Finding the biaxial strain in the (001) plane that gives Ru3PbO8 (Cmmm) the wanted density

The aim here is to find the biaxial strain in the (001) plane at which Ru3PbO8 (Cmmm) has a density of 7.740 g/cm³, within 0.007 g/cm³. The calculations use PBEsol in CP2K. We only have calculations at -1.5, -1, -0.5 and 0 %, so those are the settings to choose from.

At 0 %, the first result is 7.652 g/cm³. So far the result is too low. We know that stretching a crystal usually lowers its density, so the search moves to −1 %. That run gives 7.739 g/cm³. This is close enough to the target of 7.740 g/cm³, and the search ends after two runs.